### Finding the number of layers that gives GaInS2 (R3m) the wanted band gap

The question here is what number of layers brings the band gap of GaInS2 (R3m) to 1.03 eV, to within 0.06 eV. Calculations with vdW-DF in SIESTA answer it. The geometries used here were relaxed with PBE+D3(BJ) first. For this check, the available settings are 1, 2, 3 and 4 layers, so the answer has to come from one of those.

At 3 layers the result is 1.30 eV.

Above target. To see which way to go, the next run is at 2 layers, with 1.63 eV.

That step went the wrong way. Trying 4 layers on the other side gives 1.02 eV.

Close enough to the target of 1.03 eV. Done after three runs.